Which of 9 crystals of three elements has an effective hole mass of 0.721 mₑ, within 0.060 mₑ? Candidates were calculated one after another with rSCAN in VASP. The crystal structures used here had previously been relaxed with PBEsol. For each candidate, the table below lists the minimum direct gap from earlier calculations.

```
candidate         minimum direct gap (eV)
Zn2TeSe (P3m1)                       1.04
ScGa3O6 (R3)                         4.17
Zr2HfO6 (P-3m1)                      4.25
AlGa7Sb8 (P-4m2)                     0.59
ZnGeN2 (R-3m)                        1.53
AgAuS (Cmcm)                         0.46
Ag4Cl3F (P4/mmm)                     2.47
Al5As2P3 (Imm2)                      1.80
HfGeO4 (Cmmm)                        2.23
```

Earlier results for crystals of three elements show that those with a larger minimum direct gap mostly have a larger effective hole mass, and this trend guided the choice of candidates. The first candidate, ScGa3O6, gives an effective hole mass of 1.886 mₑ. Being too high, the value calls for a smaller minimum direct gap. For ZnGeN2, with 1.53 eV, the result is 0.627 mₑ. From the last two results, a straight line meets the target at a minimum direct gap of roughly 1.73 eV. Among those left, Al5As2P3 is nearest with 1.80 eV, and its result is 0.324 mₑ. This step, to Al5As2P3, went against the rule of thumb, indicating that the minimum direct gap alone does not decide. The search was continued. With the value below the target, we turned to Ag4Cl3F, whose minimum direct gap is larger at 2.47 eV, giving 0.684 mₑ. Accordingly, this is the crystal being sought, found after four runs.